Among 14 crystals of space group I-4, one with a band gap of 3.8 eV to within 0.1 eV is sought. Candidates are calculated one after another, using mBJ in VASP 6.6.1. Structural relaxation preceded the calculations and was carried out with r2SCAN.

The mean atomic mass of each candidate is already known and is listed below.

```
candidate	mean atomic mass (u)
MgZnSn2As4	78.35
LiPbBO4	41.28
GaIn4Sb5	113.78
ZnCdSn2As4	89.36
NaScW2O8	46.97
LuV2BiO8	51.15
Zr2NbAlO8	35.86
Cd2SiGeAs4	78.15
Al2CdSe4	68.89
YAlGa2N4	38.92
NaCdAgSiS4	49.95
ZrHfGe2O8	45.25
GaIn4As5	90.36
BeCdGe2As4	70.80
```

Among crystals of space group I-4, a higher mean atomic mass has in earlier results mostly gone with a smaller band gap, and the choice is made accordingly.

The first candidate is Al2CdSe4, with a calculated band gap of 3.1 eV. As the result lies below the target, LuV2BiO8 is chosen next for its lower mean atomic mass of 51.15 u. It yields 2.8 eV. Contrary to expectation from the mean atomic mass, the result for LuV2BiO8 is further from the target. The search proceeds with the remaining candidates. Since the value falls short of the target, the search moves to a lower mean atomic mass and takes Zr2NbAlO8 (35.86 u). Its result is 3.8 eV. This lies within the tolerance, which identifies this crystal as the one sought.